vdW-DF calculations in SIESTA are used to find the pressure at which the band gap of CaMg2HgO4 (R3m) equals 1.56 eV to within 0.02 eV. The crystal structures used here had been relaxed beforehand with PBE+D3(BJ). Runs are available at 0, 5, 10, 15 and 20 GPa and at no other settings.

We begin at 0 GPa and obtain 1.46 eV. With the starting setting at the edge of what is available and its result below the target, the search can only proceed in one direction. It moves to 10 GPa, where the calculation returns 1.66 eV. A straight line through the last two runs reaches the target at about 5.0 GPa. The nearest available setting is 5 GPa, which gives 1.57 eV. This is within the tolerance, so the search is complete.